To answer at which pressure the volume per atom of ScPdSb (half-Heusler) reaches 20.249 Å³ within 0.050 Å³, runs with PBEsol in VASP 6.6.1 are carried out. Within this work, runs are possible at 0, 1.5, 3 and 6 GPa and at no other settings.

A first run is made at 0 GPa and gives 20.777 Å³.

It is known that pressure lowers the volume per atom. With the present value too high, the next run therefore uses 1.5 GPa, which yields 20.510 Å³.

Linear estimation from the last two runs gives about 3.0 GPa. Of the available settings, 3 GPa lies nearest, and it yields 20.262 Å³.

Since this result is close enough to the target of 20.249 Å³, the search ends.